The question here is at which biaxial strain in the (0001) plane the mean nearest-neighbour distance of SiGe3 (P3m1) reaches 2.4470 Å, within 0.0020 Å. We answer it with SCAN calculations in VASP 6.6.1. Keep in mind that runs are possible only at -1.5, 0, +1.5 and +3 %, and at no other setting.

First we try 0 %. The result is 2.4221 Å. Here the physics tells us where to go: stretching a crystal usually moves its atoms apart. Our value is too low, so we step to +3 % and get 2.4457 Å. That is within the tolerance of the target, so the search ends here.